# Screening crystals that contain sulfur by band gap

Using HSE06@PBE in GPAW 26.7.0, we go through 12 crystals that contain sulfur one at a time, looking for a band gap of 1.020 eV within 0.040 eV. The geometries come from an earlier relaxation with r2SCAN+D3(BJ). Each candidate's mean atomic mass is known in advance, and the table lists it.

| candidate | mean atomic mass (u) |
|---|---|
| W3MoTe2Se5S (Pm) | 110.8 |
| In2SeS (P3m1) | 85.2 |
| Zn3Bi2S2Cl8 (C2/m) | 64.1 |
| WTeS (P6_3mc) | 114.5 |
| HfPtSnS6 (Cm) | 76.1 |
| Sb2S3 (C2/m) | 67.9 |
| Al8Se5S3 (Cm) | 44.2 |
| GaIn5Se4S2 (Cm) | 85.3 |
| Se5S (P1) | 71.2 |
| W2Se3S (P3m1) | 106.1 |
| GaInS2 (P3m1) | 62.2 |
| In8Se7S (Pm) | 94.0 |

Earlier results for crystals that contain sulfur show that those with a higher mean atomic mass mostly have a smaller band gap. We use this to guide the choice. The first candidate, W2Se3S, comes out at 1.385 eV. Too high, so we move to a higher mean atomic mass and try WTeS (114.5 u), which gives 1.000 eV. This crystal meets the target, and we stop after two runs.